Which of 12 films that contain silicon has an ionisation energy of 4.3 eV, within 0.1 eV? We calculated the ionisation energy with PBEsol in the unnamed code, one candidate at a time. Earlier calculations provide the band gap for all candidates, as summarised below.

| candidate | crystal structure | film | band gap (eV) |
|---|---|---|---|
| Si3GeSnC3(11-20) | R3m | 6.7 Å | 0.254 |
| TiPdSi(110) | half-Heusler | 10.3 Å | 0.152 |
| MgSiO3(110) | Cmcm | 7.7 Å | 2.824 |
| ThHfSi2O8(100) | I-4m2 | 6.9 Å | 4.064 |
| SrCu2SiS4(100) | I-42m | 6.1 Å | 1.531 |
| Sr3SiO(100) | Pnma | 10.6 Å | 0.150 |
| Cu2SiTe3(100) | Imm2 | 4.2 Å | 0.639 |
| Al2Ga2SiO8(001) | C2/m | 22.4 Å | 1.779 |
| CdSiP2(110) | I-42d | 18.0 Å | 1.058 |
| TiSiN2O(010) | Cc | 8.7 Å | 1.772 |
| Si3As3N(0001) | P6_3/m | 9.6 Å | 1.198 |
| ZnSiSb2(11-20) | R3m | 4.3 Å | 0.698 |

The choice of candidates was guided by earlier results for films that contain silicon, in which a larger band gap mostly goes with a higher ionisation energy.

The calculation for CdSiP2(110), taken first, gives 5.5 eV.

Since the result is too high, Sr3SiO(100), whose band gap is smaller at 0.150 eV, was calculated next, giving 1.9 eV.

A straight line through the two most recent results meets the target at a band gap near 0.755 eV. The nearest remaining candidate, ZnSiSb2(11-20) with 0.698 eV, gives 5.1 eV.

Linear estimation from the two most recent results points to a band gap of about 0.561 eV. Among the remaining crystals, Cu2SiTe3(100), with 0.639 eV, is closest and gave 4.6 eV.

To lower the result, we selected a crystal with a smaller band gap: Si3GeSnC3(11-20), at 0.254 eV. Its calculation yields 4.6 eV.

With the value above the target, the search moved to TiPdSi(110), a crystal with a smaller band gap (0.152 eV), which gives 4.2 eV.

This crystal thus satisfies the target of 4.3 eV within the tolerance and is the one sought.